The question is which of 12 crystals that contain manganese has a net spin moment per atom of 1.8 μB, within 0.1 μB. The net spin moment per atom is calculated one candidate at a time with PBE in GPAW 26.7.0.

The candidates and their densities of states near the Fermi level, known from earlier calculations, are shown in the table below.

| candidate | structure | DOS within 0.2 eV of the Fermi level (states/eV per atom) |
|---|---|---|
| MgMn2Ir | Ama2 | 1.0 |
| NaLiMn2S4 | Pmm2 | 0.4 |
| Mn3Zn2Al | P4/mmm | 0.7 |
| Mn3Zn2Cr3C2 | P4mm | 1.0 |
| MnZnNiSn | P4mm | 0.6 |
| MnCoB2 | Amm2 | 0.7 |
| Mn2GaTlCo4 | R-3m | 0.8 |
| MnFe4Co2Ni3 | P4mm | 1.0 |
| Cs2MnAuCl6 | P-3m1 | 0.5 |
| MnCoPI | P3m1 | 0.7 |
| MnGaCu2Se4 | I-4 | 0.3 |
| Mn6AlGe | P4/mmm | 1.2 |

Earlier results for crystals that contain manganese show that those with a higher density of states near the Fermi level mostly have a larger net spin moment per atom. This trend guides the choice of candidates.

We start with NaLiMn2S4. The calculation gives 1.0 μB.

The target is higher than this result. A candidate with a higher density of states near the Fermi level is therefore chosen. Mn2GaTlCo4, at 0.8 states/eV per atom, gives 1.1 μB.

This is too low. A crystal with a higher density of states near the Fermi level is next: MgMn2Ir, with 1.0 states/eV per atom. It gives 1.8 μB.

This crystal fulfils the target of 1.8 μB. The search is complete.